The question was which of 13 crystals that contain copper reaches a formation energy of -1.4473 eV/atom within 0.0600 eV/atom, and we answered it by calculating one candidate at a time with r2SCAN in VASP 6.6.1.

Earlier calculations give the mean nearest-neighbour distance of each candidate, listed below.

```
candidate	structure	mean nearest-neighbour distance (Å)
Zr5CuSn3	P6_3/mcm	2.8370
MnAlCu2	Heusler	2.5598
Mg2Cu3O5	Imm2	1.9338
NaCu4S3	P4/mmm	2.4217
ZrZnCu2Se4	I-4	2.4479
In2CuSnO6	P-6m2	2.0135
Nb3Cu4	I4/mmm	2.6189
Cu2HgSiTe3S	Cm	2.4159
GaCuW2O8	C2/c	1.8837
In2Cu2TeS3	C2	2.3935
In2NiCu2Ag3	R3m	2.6292
Cu2SnS3	Cc	2.3131
Cu2SiSeS2	Imm2	2.2050
```

Among crystals that contain copper, a larger mean nearest-neighbour distance has mostly gone with a higher formation energy in earlier results, and this guides which candidate to try.

For GaCuW2O8, the first candidate, the formation energy is -2.0380 eV/atom.

The result is under the target, so the next choice was Cu2SiSeS2, with its larger mean nearest-neighbour distance of 2.2050 Å. It gives -0.5027 eV/atom.

A straight line through the last two results puts the target at a mean nearest-neighbour distance of about 2.0073 Å. Of the remaining candidates, In2CuSnO6 (2.0135 Å) comes nearest, and it gives -1.4724 eV/atom.

The result falls within the tolerance, so this is the crystal the search was looking for.